The aim here is to find the thickness of a film with (110) faces at which Sc3InN4 (P4/mmm) has an ionisation energy of 3.961 eV, within 0.002 eV. The calculations use PBEsol in VASP. Keep in mind that results exist only at 4.5, 6.8, 9 and 11.3 Å.

We start at 9 Å, which gives 3.955 eV.

The target is higher than that, but one point isn't enough to know which way to go. A run at 4.5 Å gives 3.845 eV.

The direction was wrong. Going the other way, the next run at 11.3 Å gives 3.961 eV.

This is close enough to the target of 3.961 eV, and the search ends after three runs.